A search of elemental crystals by basal-plane product of resistivity and mean free path

Which of 11 elemental crystals has a basal-plane product of resistivity and mean free path of 5.8 ×10⁻¹⁶ Ω m², within 0.4 ×10⁻¹⁶ Ω m²? To find out, I calculated the basal-plane product of resistivity and mean free path for one candidate at a time. I used r2SCAN in the unnamed code.

The next table shows one value per candidate. It is the volume per atom, taken from earlier calculations.

| candidate | structure | volume per atom (Å³) |
|---|---|---|
| Au | hcp | 17.59 |
| Tc | hcp | 14.21 |
| Pt | hcp | 15.40 |
| Os | hcp | 14.01 |
| Sc | hcp | 24.91 |
| Sc | R-3m | 24.95 |
| Li | R-3m | 20.99 |
| Al | hcp | 16.03 |
| Au | R-3m | 17.55 |
| Cu | P6_3/mmc | 11.45 |
| Pt | P6_3/mmc | 15.34 |

Among elemental crystals, a larger volume per atom mostly goes with a larger basal-plane product of resistivity and mean free path. This is known from earlier results. It helps us choose the next candidate.

First, Au (R-3m) is calculated. The result is 8.3 ×10⁻¹⁶ Ω m². This result is too high. So the next candidate should have a smaller volume per atom. I chose Tc, with a volume per atom of 14.21 Å³. It gives 5.6 ×10⁻¹⁶ Ω m². The result lies within the tolerance. This crystal is the answer, found after two runs.